# Targeting a given band gap within crystals of space group I4/mmm

The search covers 14 crystals of space group I4/mmm, looking for a band gap of 1.108 eV with a tolerance of 0.200 eV. Each candidate is calculated separately with PBE+D3(BJ) in Quantum ESPRESSO 7.5. Structural relaxation preceded these calculations and used PBEsol. Known values of mean atomic mass for the candidates are as follows.

```
candidate	mean atomic mass (u)
Sr4Sb2O	87.1
Rb2HgO2	80.7
Li3Cl2F	18.5
Bi2SO2	96.4
Bi2SeO2	105.8
In2AgSn2	115.0
RbCuO	55.0
Sb2TeS2	87.0
Ag3Cl2F	68.9
LaC2	54.3
Ca4Bi2O	84.9
Na3Cl2F	26.5
KCuO	39.5
BaZn2As2	83.6
```

Among crystals of space group I4/mmm, a higher mean atomic mass mostly goes with a smaller band gap, according to earlier results. The search uses this trend to pick the next candidate.

Calculation starts with In2AgSn2, whose band gap comes out at 0.000 eV.

The next candidate, Bi2SO2, has a lower mean atomic mass of 96.4 u, chosen because the last result was too low. Its result is 0.837 eV.

A linear estimate from the last two results places the target near a mean atomic mass of 90.4 u. The closest remaining candidate is Sr4Sb2O (87.1 u), which yields 0.943 eV.

After three runs, Sr4Sb2O gives 0.943 eV and meets the target.